# LiZnAs (half-Heusler): the share of As replaced by P needed for a target transverse speed of sound

At which share of As replaced by P does the transverse speed of sound of LiZnAs (half-Heusler) reach 3.959 km/s, within 0.040 km/s? r2SCAN calculations in the unnamed code answer this. No setting other than 0, 25, 50, 75 and 100 % can be run.

The search starts at 0 %, which gives 3.144 km/s. The opening run, at an extreme setting, gave too low a value. That leaves settings on a single side. Next is 25 %, with a result of 3.306 km/s. The last step went the right way but not far enough. The next run, further on at 50 %, gives 3.489 km/s. The step helped but did not reach the target. A run further on, at 75 %, yields 3.696 km/s. Still short of the target after a step in the right direction. Going on to 100 % gives 3.937 km/s. This matches the target within the tolerance. The search ends here, after five runs.